Among 16 crystals that contain arsenic, one is sought whose volume per atom equals 18.5 Å³, to within 0.6 Å³. Candidates are calculated one after another with PET-MAD-S 1.6, using UPET. The following table lists the candidates together with their mean atomic mass, which is already known.

| candidate | structure | mean atomic mass (u) |
|---|---|---|
| Ga3As2N | P3m1 | 62.17 |
| Al5InAs6 | Pmm2 | 58.27 |
| KSnAs | P6_3mc | 77.58 |
| AlIn4As3P2 | C2 | 77.30 |
| TaCu3As2I2 | Cmm2 | 96.90 |
| Ga4SbAs2P | R3m | 72.68 |
| Ga3Sb2As | Imm2 | 87.94 |
| Cu3AsS4 | I-42m | 49.23 |
| GaBAsN | R3m | 42.37 |
| Al2AsP | P-6m2 | 39.96 |
| CuAg2AsSe4 | I-4 | 83.76 |
| Mg3BiAs | Pmm2 | 71.36 |
| RbCaAs | P4/nmm | 66.82 |
| CdAs | Pbca | 93.67 |
| Al2GaInAsP3 | Pmm2 | 50.79 |
| Na2AgAs | Cmcm | 57.19 |

The choice of candidates rests on earlier findings for crystals that contain arsenic, according to which their mean atomic masses and volumes per atom mostly increase together. Starting with RbCaAs, the calculated volume per atom amounts to 35.0 Å³. Since the value exceeds the target, the search turns to a crystal with a lower mean atomic mass, namely Al2AsP (39.96 u). The result is 17.1 Å³. The last two results, taken along a straight line, suggest a mean atomic mass near 42.06 u. Among those not yet calculated, GaBAsN comes closest at 42.37 u. Its result is 12.7 Å³. Against the expectation from the rule of thumb, GaBAsN gives a value further from the target. The mean atomic mass is therefore not the sole factor, and the search proceeds. Since the value falls short of the target, the search turns to a crystal with a higher mean atomic mass, namely Ga3As2N (62.17 u). The result is 18.8 Å³. The result matches the target of 18.5 Å³, so this crystal is the one sought, found after four runs.